## Finding the strain along [010] under uniaxial stress that gives SiGe3N4O2 (P1) a chosen band gap

I tried to determine the strain along [010] under uniaxial stress at which SiGe3N4O2 (P1) reaches a band gap of 5.392 eV, allowing a deviation of 0.008 eV. All runs were done with PBE0@PBE in GPAW 26.7.0. For the geometry of each crystal I used structures relaxed earlier with PBE. I could only run the calculations at -1.6, -0.8, 0, +0.8 and +1.6 %.

I started at 0 % and got 5.320 eV.
The value was below the target, but with only one run I did not know in which direction to change the setting. I therefore tried +1.6 % next and got 5.233 eV.
A linear estimate from the last two runs put the target at about -1.32 %. I could not use that value exactly, so I ran -1.6 % instead and obtained 5.391 eV.
Because this result is within the tolerance of the target, I did not need any further runs.